Finding the biaxial strain in its plane that gives SbAsTe2Se (single layer) a target minimum direct gap

At which biaxial strain in its plane does the minimum direct gap of SbAsTe2Se (single layer) reach 0.929 eV, within 0.003 eV? Calculations with PBE in CP2K 2026.2 answer this. Calculations are available only at the following settings: 0, +1.5, +3 and +6 %.

Starting at 0 %, the run gives 0.937 eV. Starting at an extreme setting gave a value above the target. The remaining candidates therefore all lie on one side, and +3 % is tried next. The result is 0.877 eV.

The target lies between the results at 0 % and +3 %, so +1.5 % comes next. It gives 0.922 eV. The search ends without a match. Settings 0 % and +1.5 % are neighbours, and their results enclose the target of 0.929 eV, yet both miss the tolerance. Closest is +1.5 % at 0.922 eV. Linear interpolation places the target near +0.8 %.

The runs described above are gathered here, with the earliest first.

<table>
<tr><th>strain (%)</th><th>minimum direct gap (eV)</th></tr>
<tr><td>0</td><td>0.937</td></tr>
<tr><td>3</td><td>0.877</td></tr>
<tr><td>1.5</td><td>0.922</td></tr>
</table>